**Minimum direct gap of MoSeS (P6_3mc) as a function of strain along [1-100] under uniaxial stress**

The aim is to find the strain along [1-100] under uniaxial stress at which the minimum direct gap of MoSeS (P6_3mc) equals 1.744 eV to within 0.006 eV. Calculations were performed with TASK in GPAW. Prior to these calculations, the crystal structures were relaxed with PBE+D3(BJ). Calculations are available only at -0.8, 0, +0.8 and +1.6 %.

The initial calculation at 0 % yields 1.777 eV. The value is too high. To determine the direction of change, a second run at +1.6 % was made, which gives 1.702 eV.

A linear estimate based on the last two runs gives about +0.70 %. Of the available settings, +0.8 % is closest. It yields 1.740 eV. This value lies within the tolerance of the target, and the search stops here.